## Setting the band gap of SiO2 (C222_1) by strain along [010] under uniaxial stress

For SiO2 (C222_1), we look for the strain along [010] under uniaxial stress that brings the band gap to 7.405 eV, to within 0.006 eV, using HSE06@PBE calculations in GPAW 26.7.0. Before these calculations, the crystal structures were relaxed with PBEsol. The available settings are limited to 0, +1.5, +3 and +4.5 %.

The search opens with a run at 0 %. The result is 7.423 eV.

Run one used an extreme setting, and its value was too high. That leaves settings on one side only, and +1.5 % comes next, giving 7.409 eV.

This is close enough to 7.405 eV, and the search ends.